Search over the biaxial strain in the (0001) plane for a target volume per atom of SiGe9 (R3m)

The aim was to find the biaxial strain in the (0001) plane at which the volume per atom of SiGe9 (R3m) reached 21.836 Å³ within 0.090 Å³. This was determined from LDA calculations in CP2K. The grid of settings comprised -1.2, 0, +1.2 and +2.4 % only.

A first calculation was made at 0 % and gave 21.579 Å³.

The result was too low. It is known that stretching a crystal usually gives it more volume. The search therefore moved to +1.2 %, and this run gave 22.009 Å³. No available setting reproduced the target of 21.836 Å³ within the tolerance. It lay between the results for the neighbouring settings 0 % and +1.2 %. The better of these was +1.2 %, with 22.009 Å³, and a straight line through both results crossed the target at approximately +0.7 %.